Task: among 11 films that contain zinc, find one with a surface energy of 0.321 J/m² ± 0.030 J/m². Each candidate is calculated separately with PBEsol in the unnamed code. Table: mean nearest-neighbour distance of each candidate, from earlier calculations.

```
candidate           crystal structure    film  mean nearest-neighbour distance (Å)
Zn2SiO4(010)                     Pbam   4.7 Å                               1.8163
MgZn4O5(100)                     C2/m  13.0 Å                               2.0061
ScZnGaO4(11-20)                   R3m   8.2 Å                               1.9264
ZnMoO4(110)                      P2/c  10.8 Å                               1.8224
ZnHgSeS(11-20)                    R3m  16.3 Å                               2.3770
Zn4BeTe2Se3(100)                 Imm2   6.1 Å                               2.3967
MgZnCuO3(11-20)                  P3m1   6.4 Å                               1.8766
Mg2ZnSi2(001)                    P2/c  10.0 Å                               2.5646
ZnBe2CdTe3Se(010)                  Cm  10.3 Å                               2.3792
ZnCd2Hg3Te3S3(010)                 Cm  13.0 Å                               2.5036
ZnTe(110)                 zinc blende   8.6 Å                               2.5832
```

The mean nearest-neighbour distance serves as a guide here, since earlier results for films that contain zinc show that a larger mean nearest-neighbour distance mostly comes with a lower surface energy.

We start with Zn2SiO4(010) and obtain 1.062 J/m². The result is above the target. We move to a larger mean nearest-neighbour distance and take ZnHgSeS(11-20) (2.3770 Å), which gives 0.309 J/m². This is the crystal that was looked for. Total: two runs.